We search 12 crystals that contain lithium for a band gap of 0.95 eV within 0.20 eV. The band gap of each candidate is calculated separately with WC in SIESTA.

The table below gives the mean nearest-neighbour distance of each candidate. All values come from earlier calculations.

| candidate | structure | mean nearest-neighbour distance (Å) |
|---|---|---|
| LiBr | rock salt | 2.723 |
| LiGa3Hg3Bi | P4mm | 2.873 |
| LiAlTe2 | P3m1 | 2.772 |
| LiPSe2 | P4/mmm | 2.592 |
| Li2P2C | I4/mmm | 2.043 |
| KLiO | half-Heusler | 2.502 |
| CaLiSb | P4/nmm | 2.946 |
| LiNbO3 | C2/c | 1.952 |
| LiAg4F5 | R-3m | 2.334 |
| LiH | rock salt | 2.002 |
| LiPdSn2 | Heusler | 2.912 |
| Li2HfF6 | P-31m | 2.009 |

Among crystals that contain lithium, a larger mean nearest-neighbour distance mostly goes with a smaller band gap. This is known from earlier results. We use it to choose the next candidate.

For Li2HfF6, the first candidate, the band gap is 7.57 eV. The result is above the target. A larger mean nearest-neighbour distance is chosen next: CaLiSb, with 2.946 Å, which gives 0.83 eV. This value is within the tolerance. The search ends with this crystal, after two runs.